For AlInSbP (Pmm2), the strain along [001] under uniaxial stress is sought at which the minimum direct gap equals 0.64 eV within a tolerance of 0.01 eV. The calculations are done with G0W0@PBE in ABINIT. The geometries used here come from a relaxation carried out beforehand with PBEsol. Only the settings -1.2, 0, +1.2 and +2.4 % are available for the runs.

The first run, at 0 %, gives 0.67 eV. This exceeds the target. To learn which way to go, a second run is made at +2.4 %, which gives 0.58 eV. Drawing a straight line through the last two points puts the target near +0.8 %. The next run is therefore made at +1.2 %, the nearest available setting, and gives 0.62 eV. No available setting meets the target of 0.64 eV. The neighbouring settings 0 % and +1.2 % bracket it, yet both results fall outside the tolerance. The nearest is +1.2 %, at 0.62 eV, and linear interpolation between the two places the target at about +0.7 %.

A complete list of the runs, given in the order in which they were performed, is provided in the table below.

| strain (%) | minimum direct gap (eV) |
|---|---|
| 0 | 0.67 |
| 2.4 | 0.58 |
| 1.2 | 0.62 |